**Matching a chosen bulk modulus within crystals that contain carbon**

One at a time, 9 crystals that contain carbon are calculated with MACE-MPA-0 in MACE until one has a bulk modulus of 292.9 GPa, within 5.0 GPa.

Each candidate has a known formation energy from earlier calculations. They are as follows.

```
candidate   structure  formation energy (eV/atom)
Zr5C2O3          R-3m                      −1.870
Zr4AlC3      P6_3/mmc                      −0.796
Hf3CN2         I4/mmm                      −1.618
Ta2Mo2CN3        P3m1                      −0.548
Zr2Hf2C3N         R3m                      −1.194
HfTiWC            R3m                      −0.277
Nb8Al2C3N3      P-3m1                      −0.704
Si6GeSn2C3         Cm                       0.344
TiTaSiC        P4/mmm                      −0.090
```

For crystals that contain carbon, earlier results link a higher formation energy with a lower bulk modulus in most cases. That trend steers the choice of candidate. For Zr2Hf2C3N, the first candidate, the bulk modulus is 269.1 GPa. Too low. The next candidate should have a lower formation energy, so Hf3CN2 (−1.618 eV/atom) is tried. It gives 290.8 GPa. This is the crystal that was looked for, so the search ends here.